Looking through crystals of space group P3m1 that contain chlorine for a set value of density

Among 13 crystals of space group P3m1 that contain chlorine, we look for one with a density of 3.97 g/cm³, to within 0.20 g/cm³. Each candidate is calculated in turn, with LDA in SIESTA 5.4.2. Here are the candidates with their known mean atomic mass:

| candidate | mean atomic mass (u) |
|---|---|
| Cu5AuCl6 | 61 |
| CuAu2Br2Cl | 109 |
| Mg2BrCl3 | 39 |
| Li3Ag3BrCl5 | 50 |
| Cu2AuCl3 | 72 |
| Cu2SbCl | 71 |
| CuAgCl2 | 61 |
| SiSbCl | 62 |
| AuSbAsCl | 107 |
| Ag2ICl | 95 |
| Li2CuBr2Cl | 45 |
| Li4I3Cl | 55 |
| Be2BiCl | 66 |

Earlier results give a guide for crystals of space group P3m1 that contain chlorine: when the mean atomic mass is higher, the density is mostly higher as well.

Our first calculation, for Cu5AuCl6, gives 5.39 g/cm³. That is too high, so next we take a crystal with a lower mean atomic mass: Li2CuBr2Cl, whose mean atomic mass is 45 u. It gives 4.31 g/cm³. A straight line through the last two results puts the target at a mean atomic mass of about 40 u. Of those left, Mg2BrCl3 comes nearest (39 u), and it gives 2.96 g/cm³. Let's close this search. Our rule and the runs so far tell us the right crystal should sit between 39 u and 45 u in mean atomic mass. There is no remaining candidate in that interval. Of everything we computed, Li2CuBr2Cl came closest, with 4.31 g/cm³.